What we want is the strain along [0001] under uniaxial stress at which Al4C3 (R-3m) has a volume per atom of 11.48 Å³, give or take 0.01 Å³. To find it, we run PBEsol calculations in Quantum ESPRESSO. The runs available to us cover 0, +0.75, +1.5 and +2.25 %, and nothing in between.

We start at +2.25 % and get 11.68 Å³. We are too high at this point. The physics helps here: stretching a crystal usually gives it more volume. So we move to +0.75 %, and that gives 11.55 Å³.

If the change were linear, the target would be at about −0.06 %. Nearest to that is 0 %, and the run there gives 11.48 Å³. That is within the tolerance, so we stop.